This brief records a search for the biaxial strain in its plane that brings the mean nearest-neighbour distance of CoNiBr4 (single layer) to 2.5732 Å, to within 0.0010 Å, using PET-OMat-S as implemented in UPET. The runs were restricted to 0, +0.75, +1.5 and +2.25 %, and no other settings can be evaluated.

At 0 %, the initial calculation yields 2.5584 Å. At this stage the result is too low. It is known that stretching a crystal usually moves its atoms apart. The search therefore moves to +0.75 %, where the value is 2.5654 Å. A straight line through the last two runs reaches the target at about +1.59 %. The nearest available setting, +1.5 %, gives 2.5728 Å. This lies within the tolerance, and the search ends here.